# Finding the thickness of a film with (11-20) faces that gives ZnHgTeSe (P3m1) a chosen band gap

At which thickness of a film with (11-20) faces does the band gap of ZnHgTeSe (P3m1) reach 1.14 eV, within 0.03 eV? This is answered by calculations with PBEsol in GPAW. Structural relaxation was not part of these runs. It had been done before, with r2SCAN. We can perform runs at 6.5, 8.6, 10.8 and 12.9 Å, but at no other settings.

Starting at 12.9 Å, the result is 0.69 eV. The starting setting was the most extreme one available, and the value it produced was too low. It follows that the answer must lie among the settings on one side only. The next step therefore takes 8.6 Å, with the result 1.14 eV. With this the target of 1.14 eV is met within the tolerance, and the search is complete.